## Search among sheets that contain indium for a given minimum direct gap

Which of 8 sheets that contain indium has a minimum direct gap of 0.85 eV, within 0.03 eV? The minimum direct gap is calculated for one candidate at a time with PBEsol in CP2K.

The following table gives, for each candidate, the mean nearest-neighbour distance as found in earlier calculations.

| candidate | mean nearest-neighbour distance (Å) |
|---|---|
| InSbTe2Se | 2.90 |
| ScInTe2S | 2.76 |
| InSbTe2S | 2.86 |
| InBiTe2S | 2.89 |
| GaInSe2 | 2.57 |
| NbInBr2N2 | 2.27 |
| InTe | 2.83 |
| GaInS2 | 2.44 |

Within sheets that contain indium, earlier work shows that a smaller minimum direct gap is mostly found together with a larger mean nearest-neighbour distance, and candidates are chosen accordingly.

For NbInBr2N2, the first candidate, the minimum direct gap comes out at 1.29 eV.

With the result above the target, GaInSe2 follows, having a mean nearest-neighbour distance of 2.57 Å, which is larger. Its result is 1.54 eV.

The result for GaInSe2 moved away from the target, against the rule of thumb, so the mean nearest-neighbour distance evidently does not decide the matter alone. With the result above the target, InBiTe2S follows, having a mean nearest-neighbour distance of 2.89 Å, which is larger. Its result is 0.94 eV.

The value lies above the target, so InSbTe2Se, whose mean nearest-neighbour distance of 2.90 Å is larger, is calculated next, giving 0.85 eV.

That result is within the tolerance, and this crystal is therefore the one sought.